# Search over pressure for a given lattice parameter c of In2GeS4 (I-4m2)

For In2GeS4 (I-4m2), the pressure is sought at which the lattice parameter c equals 10.18 Å within 0.02 Å. The search uses PBEsol as implemented in SIESTA. The set of permitted settings is limited to 0, 2, 4 and 8 GPa, and any run must use one of these.

The search begins at 0 GPa, where the value is 10.33 Å.

The value so far is too high. Since pressure usually shortens the lattice parameters, the next setting lies on the side this indicates, and 2 GPa gives 10.25 Å.

The last two points, joined by a straight line, meet the target at around 3.8 GPa. Taking the nearest available setting, 4 GPa, the result is 10.17 Å.

The target is reached to within tolerance, and the search ends.